The aim was to find the biaxial strain in the (0001) plane at which the volume per atom of CoAg (R-3m) reached 13.079 Å³, within 0.020 Å³. This was done with LDA calculations in the unnamed code. Runs were possible at -0.8, 0, +0.8 and +1.6 % and at no intermediate or further settings.

The first run, at 0 %, gave 13.200 Å³. Because stretching a crystal usually gives it more volume, and the value obtained so far was too high, the appropriate next setting was -0.8 %. It gave 13.069 Å³. The result lay within the tolerance of the target, so the search for 13.079 Å³ was complete after two runs.